**Which biaxial strain in its plane gives HfTaSe3S (single layer) the wanted film height**

To find the biaxial strain in its plane at which the film height of HfTaSe3S (single layer) is 3.264 Å, within 0.005 Å, I ran a series of calculations with PBEsol in the unnamed code. The settings open to us are -1.6, -0.8, 0, +0.8 and +1.6 %, and no other values can be run.

My starting point was +0.8 %, and the result there was 3.241 Å.

The value was too low. A single run says nothing about the direction, so the second run went to 0 %, where the result was 3.264 Å. Since this lies within the tolerance, the search was complete after two runs.